Our question: at what share of S replaced by N does the lattice parameter b of ScS (rock salt) reach 3.3524 Å, within 0.0200 Å? We answer it with MACE-MPA-0 calculations in MACE. We can only run the calculation at a fixed set of settings. These are 0, 33.3, 66.7 and 100 %.

The first run is at 100 %. It gives 3.1935 Å. We started at the extreme setting. The value was too low. So we can only move in one direction, and 33.3 % comes next. It gives 3.6192 Å. From a straight line through the last two results, we expect the target near 75 %. The nearest setting on offer is 66.7 %. There we get 3.3532 Å. Target met. At 66.7 % the result is 3.3532 Å. The search took three runs in all.